Calculations with WC in FLEUR MaX-R8.1 were run on one candidate at a time to find which of 16 crystals that contain yttrium had an effective hole mass of 1.30 mₑ, within 0.04 mₑ. The crystal structures had been relaxed with PBE before these calculations. The following values of minimum direct gap, one per candidate, came from earlier calculations.

```
candidate          minimum direct gap (eV)
YGaN2 (I4_1/amd)                      1.58
YSc2InN4 (I-4m2)                      0.73
YAlN2 (P3m1)                          2.48
YSc2InN4 (P2/m)                       0.75
Y2ScAlN4 (I4/mmm)                     0.40
Y6ScInN8 (P2/m)                       0.46
YAlN2 (I4_1/amd)                      1.08
YAlN2 (R-3m)                          2.06
YBiTeO2 (I4mm)                        1.29
YAl2GaN4 (P3m1)                       2.09
Y2ScInN4 (R-3m)                       1.46
YScAlN3 (P3m1)                        1.47
LiYTe2 (R3m)                          2.01
Y2ScInN4 (I4/mmm)                     0.44
La2YGaO6 (R-3)                        4.27
YInN2 (I4_1/amd)                      1.21
```

For crystals that contain yttrium, earlier results indicated that effective hole mass mostly rose with minimum direct gap, with a larger minimum direct gap giving a larger effective hole mass. Candidates were chosen accordingly. The first calculation, for Y2ScInN4 (R-3m), gave 0.43 mₑ. The result was below the target, so the next candidate had a larger minimum direct gap. This was La2YGaO6 (4.27 eV), which gave 1.29 mₑ. The candidate La2YGaO6 gave 1.29 mₑ, which met the target, and the search stopped after two runs.